## Biaxial strain in the (001) plane required for a given density of TiRh (P4/mmm)

Calculations with PBEsol in VASP were used to establish at which biaxial strain in the (001) plane the density of TiRh (P4/mmm) comes to 8.628 g/cm³, with a tolerance of 0.010 g/cm³. No settings other than -2, -1, 0, +1 and +2 % are accessible in the calculations.

An initial calculation at 0 % resulted in 8.688 g/cm³. It is known that stretching a crystal usually lowers its density. Because the current value is too high, +2 % was chosen next, and it yielded 8.611 g/cm³.

As the results at 0 % and +2 % fall on either side of the target, +1 % was calculated next and gave 8.635 g/cm³. This lies within the tolerance, and the search was completed. Interpolation between the runs indicates that exactly 8.628 g/cm³ would be reached at about +1.29 %.